## Search across crystals of space group P4/mmm for a given effective electron mass

Which of the 11 crystals of space group P4/mmm has an effective electron mass of 0.357 mₑ, to within 0.020 mₑ? The effective electron mass is calculated for one candidate at a time with PBEsol in SIESTA. The candidates and their band gap, as found in earlier calculations, are as follows.

<table>
<tr><th>candidate</th><th>band gap (eV)</th></tr>
<tr><td>BaSrHf2O6</td><td>3.55</td></tr>
<tr><td>SrHfAl2O6</td><td>2.08</td></tr>
<tr><td>ZrSnPb2O6</td><td>2.26</td></tr>
<tr><td>La2AlBO6</td><td>2.86</td></tr>
<tr><td>RbKHg2F6</td><td>0.88</td></tr>
<tr><td>LaYGa2O6</td><td>2.99</td></tr>
<tr><td>BaHfAl2O6</td><td>2.00</td></tr>
<tr><td>Li2ClF</td><td>6.43</td></tr>
<tr><td>CsTlSn2Cl6</td><td>0.55</td></tr>
<tr><td>ScAlBi2O6</td><td>0.83</td></tr>
<tr><td>BaCaTi2O6</td><td>1.79</td></tr>
</table>

In earlier results for crystals of space group P4/mmm, crystals whose band gap is larger mostly have an effective electron mass that is larger as well. This trend steers the search.

First, LaYGa2O6 is calculated, giving 0.515 mₑ.

As the value exceeds the target, a crystal with a smaller band gap is chosen next. This is RbKHg2F6, at 0.88 eV, and the result is 0.364 mₑ.

The value is close enough to 0.357 mₑ, so this is the crystal required.